TiNb4CN4 (R3m): pressure required for a target lattice parameter a

The question is at which pressure the lattice parameter a of TiNb4CN4 (R3m) reaches 3.097 Å, within 0.001 Å. Calculations with PBE in the unnamed code answer it. Calculations are available only at 0, 2.5, 5 and 7.5 GPa.

The first run, at 0 GPa, gives 3.105 Å.
It is known that pressure usually shortens the lattice parameters. As the current value is too high, the next run uses 5 GPa and gives 3.089 Å.
By a linear estimate from the last two runs, the target lies at about 2.5 GPa. The nearest setting, 2.5 GPa, yields 3.097 Å.
The search thus ends after three runs, the target of 3.097 Å being met within the tolerance.

The table below summarizes every run, arranged in the sequence in which it was performed.

| pressure (GPa) | a (Å) |
|---|---|
| 0 | 3.105 |
| 5 | 3.089 |
| 2.5 | 3.097 |